Tuning the volume per atom of AlInAs2 (R3m) through the biaxial strain in the (0001) plane

The question for AlInAs2 (R3m) is this: at which biaxial strain in the (0001) plane does its volume per atom come to 26.056 Å³, within 0.060 Å³? Calculations with PET-OMat-S in UPET 0.3.1 will tell us. We should keep in mind that runs are possible only at -1, 0, +1 and +2 %.

At 0 %, the first calculation gives a value of 26.442 Å³.

To correct a value that is too high, we use the fact that stretching a crystal usually gives it more volume. It points to -1 % as the next setting, for which we find 26.063 Å³. That falls within the tolerance, so no further runs are needed, and the search is complete after two runs.